**Biaxial strain in the (001) plane needed for the target in-plane stress of W2Mo2TeSe7 (Pm)**

Goal: the biaxial strain in the (001) plane at which the in-plane stress of W2Mo2TeSe7 (Pm) reaches 4.0 GPa, within 0.5 GPa. Calculations with PET-OMAD-S+D3(BJ) in UPET answer this. At present, runs can be done only at -2, -1, +1 and +2 %.

The first run, at −1 %, gives −2.4 GPa. The value so far is too low. Since more stretching needs more tensile stress, the next run used +1 %, which gave 2.2 GPa. A linear estimate from the last two runs puts the target near +1.8 %. We run at +2 %, the closest available setting, and get 4.2 GPa. The target, 4.0 GPa, is met within tolerance. Search complete.